Which biaxial strain in the (001) plane brings TaSF2 (P4/mmm) to the target density?

This part looks for the biaxial strain in the (001) plane that gives TaSF2 (P4/mmm) a density of 5.222 g/cm³, within 0.020 g/cm³. All runs use PBEsol in GPAW. The workflow supports runs at -1, 0, +1 and +2 % and at no other settings.

The first run, at 0 %, gives 5.433 g/cm³.

So far the result is too high. We know that stretching a crystal usually lowers its density, and that points the search toward +2 %. The run with +2 % gave 5.234 g/cm³. This is close enough to the target of 5.222 g/cm³, and the search ends after two runs.